Among 10 crystals that contain iron, which one has a net spin moment per atom of 1.79 μB, to within 0.06 μB? Candidates are calculated one after the other with PBEsol in VASP. Prior to these calculations, all structures were relaxed with PBE.

Earlier calculations provide the density of states near the Fermi level for every candidate, as summarised in the following table.

```
candidate           DOS within 0.2 eV of the Fermi level (states/eV per atom)
Fe4Ni (R-3m)                                                              1.1
FePbO2 (P4/mmm)                                                           0.5
Mn3FeGe4 (R3)                                                             0.6
SrHfFe2O6 (P4/mmm)                                                        0.5
La2MnFeO6 (Fm-3m)                                                         0.3
FeNiB2 (Amm2)                                                             0.4
Fe3Ni2 (I4/mmm)                                                           0.7
FeNiPdIr (Pmmm)                                                           1.0
Fe3C2 (I4/mmm)                                                            1.0
FeO (NiAs type)                                                           0.8
```

The selection of candidates is guided by earlier results for crystals that contain iron, in which a higher density of states near the Fermi level mostly goes with a larger net spin moment per atom. Starting with La2MnFeO6, the result obtained is 0.70 μB. Since the result falls short of the target, the next candidate should have a higher density of states near the Fermi level. Fe3Ni2, at 0.7 states/eV per atom, is selected and yields 1.78 μB. This is the crystal that was sought, and the search concludes here.